The aim here is to find the strain along [001] under uniaxial stress that gives MnCoNi2 (Pmmm) a mean nearest-neighbour distance of 2.445 Å, within 0.001 Å. All runs use PBEsol, in the unnamed code. The calculations cover only the settings -1, -0.5, 0, +0.5 and +1 %.

The first setting is 0 %. It gives 2.440 Å. So far the value is too low. It is known that stretching a crystal usually moves its atoms apart. The search therefore moves to +1 %, which gives 2.450 Å. A straight line through the last two runs reaches the target at about +0.50 %. The nearest setting available is +0.5 %. It gives 2.445 Å. This is within the tolerance. The search ends here.

The table below lists all runs in the order in which they were made.

| strain (%) | mean nearest-neighbour distance (Å) |
|---|---|
| 0 | 2.440 |
| 1 | 2.450 |
| 0.5 | 2.445 |